## Identification of a crystal with a specified formation energy among crystals that contain chlorine

A crystal with a formation energy of -0.317 eV/atom, within a tolerance of 0.060 eV/atom, is sought among 10 crystals that contain chlorine. Calculations are performed one crystal at a time, with PBE in GPAW. Values of mean nearest-neighbour distance from earlier calculations are given for all candidates in the following table.

| candidate | structure | mean nearest-neighbour distance (Å) |
|---|---|---|
| Cs5ICl4 | P4/mmm | 3.570 |
| FeCoCl2F2 | Cmmm | 2.177 |
| Ag4Br3Cl | Pm-3m | 2.895 |
| Cs2Sn2Br3Cl3 | Pmmm | 3.082 |
| Li6FeCl8 | Fm-3m | 2.535 |
| GaHgS2Cl | P2/m | 2.530 |
| CsSrCl3 | P1 | 3.071 |
| GaCuAsCl | I2_12_12_1 | 2.425 |
| Cs3RbCl4 | Cmmm | 3.557 |
| CsGeBr2Cl | Cm | 2.781 |

Among crystals that contain chlorine, a larger mean nearest-neighbour distance has mostly been found together with a lower formation energy in earlier results, and the search is guided accordingly. A first calculation for Cs3RbCl4 gave a formation energy of -1.957 eV/atom. Being below the target, the result points to a smaller mean nearest-neighbour distance. For GaHgS2Cl (mean nearest-neighbour distance 2.530 Å), the calculation gave -0.358 eV/atom. The target of -0.317 eV/atom is thereby met within the tolerance, and this crystal is identified as the one sought.